This search looked among 10 crystals of space group I4/mmm that contain gallium for one with a maximum zone-centre phonon frequency without LO shift of 249.18 cm⁻¹, within 20.00 cm⁻¹, calculating one candidate after another with PET-OMAD-S in UPET 0.3.1. Values of the mean nearest-neighbour distance from earlier calculations are given below for all candidates.

```
candidate  mean nearest-neighbour distance (Å)
NaLi2Ga2                                 2.637
Ga4Ag3                                   2.850
TaGa3                                    2.671
Sc4GaN5                                  2.173
Sc2GaC2                                  2.036
NbGa3                                    2.668
Ga5Te3S2                                 2.641
YSc2GaN4                                 2.171
Sc3GaN4                                  2.188
Y2Sc2GaN5                                2.156
```

The choice was guided by earlier results for crystals of space group I4/mmm that contain gallium, in which a larger mean nearest-neighbour distance mostly went with a lower maximum zone-centre phonon frequency without LO shift. The first candidate was Ga4Ag3, with a maximum zone-centre phonon frequency without LO shift of 158.66 cm⁻¹. Too low, so the search moved to a smaller mean nearest-neighbour distance, choosing TaGa3 at 2.671 Å. It gave 217.74 cm⁻¹. By a straight line through the last two points, the target lay at a mean nearest-neighbour distance of about 2.576 Å. Among the remaining candidates NaLi2Ga2 was nearest (2.637 Å) and gave 356.16 cm⁻¹. The result was too high. Next came NbGa3, with a larger mean nearest-neighbour distance of 2.668 Å, which gave 235.59 cm⁻¹. That result was within the tolerance, and the search among the crystals ended with this one.